Screening arsenic-doped crystals by substitution energy

The target is a substitution energy of 3.53 eV, with a tolerance of 0.09 eV. We compute candidates from 16 arsenic-doped crystals one after the other, using r2SCAN+rVV10 in the unnamed plane-wave code.

We take the distance to the site's neighbours of each candidate from earlier calculations and collect it in the table below.

```
candidate    crystal structure                             defect  mean distance to neighbours (Å)
Ga3Se2S                   P3m1         As-doped, cell of 36 atoms                            2.379
WMo3Te7Se                 P3m1         As-doped, cell of 48 atoms                            2.528
WMoTe4                   P-6m2         As-doped, cell of 24 atoms                            2.521
GeSn6C5                   P3m1         As-doped, cell of 36 atoms                            2.591
MnCN2                     R-3m         As-doped, cell of 32 atoms                            1.714
V2O5                      Pmmn         As-doped, cell of 28 atoms                            1.722
Ta2Si                   I4/mcm         As-doped, cell of 24 atoms                            2.638
NbW3Se8                  P-6m2         As-doped, cell of 36 atoms                            2.531
W3MoTe4Se4                  Pm         As-doped, cell of 24 atoms                            2.607
Pt2Bi2O7                 Fd-3m         As-doped, cell of 44 atoms                            2.473
WMo2Te4Se2               P-6m2         As-doped, cell of 36 atoms                            2.536
CdGeP2                   I-42d         As-doped, cell of 32 atoms                            2.407
TiFe4Si3                P4/mmm         As-doped, cell of 32 atoms                            2.382
PdSe2                     Pa-3         As-doped, cell of 24 atoms                            2.506
Si                        Ia-3         As-doped, cell of 64 atoms                            2.443
GeSb2Te2Se2                  –  As-doped, sheet, cell of 28 atoms                            2.729
```

Among arsenic-doped crystals, a larger distance to the site's neighbours has mostly gone together with a lower substitution energy in earlier results, and the search makes use of this. The first candidate is As-doped Si, and its substitution energy comes out as 0.34 eV. Since the result is too low, we go to a smaller distance to the site's neighbours: As-doped MnCN2, at 1.714 Å, gives 3.54 eV. This crystal is the one the search looks for, and the search ends after two runs.